**Finding the biaxial strain in the (0001) plane that gives MgZn3O4 (P3m1) a chosen density**

For MgZn3O4 (P3m1), we look for the biaxial strain in the (0001) plane at which the density equals 5.06 g/cm³ within 0.01 g/cm³. Each run uses r2SCAN in VASP. The setting must come from the list -1.6, -0.8, 0, +0.8 and +1.6 %, as these are the only values at which a run is possible.

We begin at 0 % and obtain 4.98 g/cm³.

So far the value is too low. Given that stretching a crystal usually lowers its density, the search turns to -0.8 %, where the calculation yields 5.02 g/cm³.

A straight line through the two latest runs meets the target near -1.60 %. The closest setting on offer is -1.6 %. It returns 5.06 g/cm³.

This lies within the tolerance, and the search ends after three runs.

For reference, the next table gathers all of these runs in the sequence in which they were performed.

```
strain (%)  density (g/cm³)
0                      4.98
-0.8                   5.02
-1.6                   5.06
```